# Picking out one of the crystals of space group Fdd2 with a given band gap

Here there are 11 crystals of space group Fdd2, and the goal is the one whose band gap comes to 6.600 eV, within 0.100 eV. Each candidate is calculated separately with r2SCAN, using GPAW.

To start with, this is the formation energy of each candidate from earlier calculations:

```
candidate  formation energy (eV/atom)
Nb3AsP2                         -1.00
VSiGe                           -0.23
Hf2Al3                          -0.49
TiSiGe                          -0.44
P2Se5                            0.06
Sr3As4                          -1.15
HfP2S6                          -0.82
P2O5                            -2.02
Ca3P4                           -1.13
Sr3P4                           -1.15
WSiGe                            0.08
```

So, going by earlier results for crystals of space group Fdd2, a higher formation energy mostly means a smaller band gap, and that is how the candidate is chosen. The first candidate is Sr3As4, with a band gap of 0.869 eV. We're below the target, so we pick P2O5, whose formation energy of -2.02 eV/atom is lower. That gives 6.588 eV. That settles it: this crystal is the one we were looking for.